### Dependence of the volume per atom of KNaAl2Te4 (I422) on the strain along [001] under uniaxial stress and choice of a working point

We look for the strain along [001] under uniaxial stress that brings the volume per atom of KNaAl2Te4 (I422) to 30.1 Å³ within 0.1 Å³, calculating with vdW-DF-cx in SIESTA. We can perform runs at -3, -1.5, 0, +1.5 and +3 %, but at no other settings.

Run 1 is made at 0 %. It gives 30.4 Å³. The present result is too high, and stretching a crystal usually gives it more volume. This points to -3 % as the next setting. There the value comes out at 29.9 Å³.

From the last two results a linear estimate of -1.8 % follows. The nearest available setting to this is -1.5 %, which gives 30.1 Å³. The deviation from the target is now within the tolerance. The search therefore ends after three runs.